The question addressed here is which of 11 crystals of space group I-4 that contain selenium reaches an elastic constant C13 of 62.3 GPa, with a tolerance of 1.0 GPa. It is answered by calculating the elastic constant C13 with PBEsol in the unnamed code, candidate by candidate.

The following table lists the volume per atom of the candidates, taken from previous calculations.

<table>
<tr><th>candidate</th><th>volume per atom (Å³)</th></tr>
<tr><td>GaInAg2Se4</td><td>25.76</td></tr>
<tr><td>Ga2CuAgSe4</td><td>22.86</td></tr>
<tr><td>ZrZnCu2Se4</td><td>22.48</td></tr>
<tr><td>AlGaCdSe4</td><td>25.21</td></tr>
<tr><td>LiAgB2Se4</td><td>18.01</td></tr>
<tr><td>LiIn2AgSe4</td><td>26.54</td></tr>
<tr><td>GaCu2BSe4</td><td>18.93</td></tr>
<tr><td>HfZnCu2Se4</td><td>22.36</td></tr>
<tr><td>ZnAlGaSe4</td><td>23.55</td></tr>
<tr><td>BeAg2SnSe4</td><td>23.80</td></tr>
<tr><td>AlCu2BSe4</td><td>18.84</td></tr>
</table>

In earlier results for crystals of space group I-4 that contain selenium, those with a larger volume per atom have, for the most part, a lower elastic constant C13. The selection of candidates takes this into account.

The initial calculation, for LiIn2AgSe4, returns 36.3 GPa. This lies below the target. With its smaller volume per atom of 22.36 Å³, HfZnCu2Se4 is calculated next and gives 62.9 GPa. This lies within the tolerance around the target of 62.3 GPa, so this crystal is the one sought. The search required two runs.